# Looking through films with (001) faces for a set electron affinity

Here are 12 films with (001) faces. We want one whose electron affinity comes to 3.51 eV, within 0.10 eV. Candidates are calculated one after another with r2SCAN in VASP. These calculations start from structures relaxed with PBEsol. Each candidate's band gap is already known from past calculations. The table gathers them in one place.

```
candidate       crystal structure                    film  band gap (eV)
ZrGeSO3(001)                    –  10 Å, S at the surface           1.50
CaTiO3(001)                  Pnma                   8.0 Å           2.71
NaTaO3(001)                  Pnma                  10.9 Å           3.42
AgCl(001)               rock salt                  16.3 Å           1.51
PbTe(001)               rock salt                   9.6 Å           1.03
SrS(001)                rock salt                  14.9 Å           2.84
AlGaInN3(001)                P2_1                  14.7 Å           2.05
Mg3Zn2O5(001)                Immm                   7.5 Å           1.44
BaCl2(001)                   Pnma                   9.4 Å           6.01
Rb2CaH4(001)                    –  15 Å, H at the surface           3.69
MnWO4(001)                   P2/c                  10.0 Å           1.50
Zr3Hf2O10(001)                  –  8 Å, Hf at the surface           3.74
```

The choice of candidates draws on a trend seen in films with (001) faces. There, a larger band gap mostly goes with a smaller electron affinity.

We start with BaCl2(001). The calculation gives 1.16 eV. The result falls short. We turn to a crystal with a smaller band gap: Rb2CaH4(001), at 3.69 eV. Its result is 0.54 eV. With Rb2CaH4(001), the value went the wrong way. The band gap clearly does not tell the whole story. We continue. A crystal with a smaller band gap is required because the result lies below the target. PbTe(001), with a band gap of 1.03 eV, is calculated next and gives 3.57 eV. This crystal matches 3.51 eV closely enough. The search is over.